The aim of this search is to find the strain along [001] under uniaxial stress at which the volume per atom of CdS (zinc blende) reaches 24.928 Å³, within 0.004 Å³. Each setting is checked by a calculation with PBEsol in SIESTA. The available settings are -1, -0.5, 0, +0.5 and +1 %, and runs at any other setting are not possible.

A first calculation at 0 % yields 24.909 Å³. The value obtained so far is too low. Because stretching a crystal usually gives it more volume, the search moves to +0.5 %, which gives 24.930 Å³.

This result lies within the tolerance around the target of 24.928 Å³, so the search stops here after two runs. If the results are interpolated, exactly 24.928 Å³ corresponds to a setting of about +0.452 %.